Which strain along [110] under uniaxial stress gives SnPbTeSe (P4/mmm) a volume per atom of 29.786 Å³, within 0.060 Å³? We answer this with PBEsol calculations in VASP 6.6.1. Here the calculation accepts only a few settings, namely -2, -1, 0, +1 and +2 %.

The first run, at +1 %, gives 30.347 Å³.

The value so far is too high. Since stretching a crystal usually gives it more volume, we move to 0 %, which gives 30.072 Å³.

The last two runs, joined by a straight line, put the target at about −1.0 %. We take −1 % as the nearest setting and find 29.796 Å³.

That value lies close enough to the target, 29.786 Å³, and we stop after three runs.